The workflow varies the strain along [100] under uniaxial stress for ScInN2 (Cm). It stops when the calculated minimum direct gap is within 0.005 eV of 1.009 eV. All runs use RPBE in GPAW. The calculations start from structures that had already been relaxed with PBEsol. The available settings are limited to -3.6, -2.4, -1.2 and 0 %.

The starting setting is -2.4 %. The calculated value there is 1.080 eV. The first value exceeds the target. To find the direction, a second run is made at -1.2 %. Its result is 1.045 eV.

Fitting a straight line to the last two runs gives an estimate of 0.0 %. The run is made at 0 %, the nearest available setting. The result is 1.012 eV. This meets the tolerance. The workflow ends the search.